The aim here is to find the pressure at which Sr2PtS2O2 (Imm2) has a lattice parameter b of 4.5622 Å, to within 0.0070 Å. The runs were done with PBE in SIESTA. Bear in mind that we can only look at 0, 3, 6 and 9 GPa, since those are the settings for which runs can be done here.

The search begins at 6 GPa, which gives 4.5208 Å.

The value so far is too low. Since pressure usually shortens the lattice parameters, the next setting to try is 3 GPa, which gives 4.5652 Å.

This is within the tolerance of the target, so the search stops here after two runs.